Biaxial strain in the (10-10) plane as a control parameter for the density of Ti6VSiC4 (P-6m2)

The aim was to identify the biaxial strain in the (10-10) plane at which Ti6VSiC4 (P-6m2) has a density of 4.56 g/cm³, within 0.01 g/cm³. To this end, SevenNet-l3i5 calculations were carried out with SevenNet 0.13.0. Only the settings 0, +1, +2 and +3 % could be sampled in the calculations.

A first run at 0 % gave 4.68 g/cm³. The value obtained so far was too high. Since stretching a crystal usually lowers its density, the search moved to +1 %, which gave 4.62 g/cm³. A linear estimate from the previous two runs suggests +2.0 %. Accordingly, +2 % was chosen as the nearest available setting, yielding 4.56 g/cm³. This result agrees with the target within the tolerance, so that no further runs were required.